We searched 10 crystals that contain titanium for a mean nearest-neighbour distance of 2.598 Å within 0.020 Å, running LDA in VASP on one candidate at a time. The table gives the mean atomic mass of each candidate, known in advance.

```
candidate               mean atomic mass (u)
Ti3WN4 (P-3m1)                          47.9
Ti2TaRu3 (P4/mmm)                       96.6
HfTi3Si4 (Pmmm)                         54.3
TiS (WC type)                           40.0
BaCaTi2O6 (Amm2)                        36.9
ZrTi3Si4 (Pmmm)                         43.4
TiSiN2O (Cc)                            24.0
Sr4Ti2NbSnO12 (I4/mmm)                  42.5
Hf3Ti2Ga3 (P6_3/mcm)                   105.0
Ti4Ta2CN (P-3m1)                        72.4
```

We relied on a trend seen earlier for crystals that contain titanium, where those with a higher mean atomic mass mostly also had a larger mean nearest-neighbour distance.

We started with TiS, which gave 2.432 Å. The result was below the target, so HfTi3Si4 came next, at a higher mean atomic mass of 54.3 u. It gave 2.604 Å. This was the crystal being looked for, and the search ended there.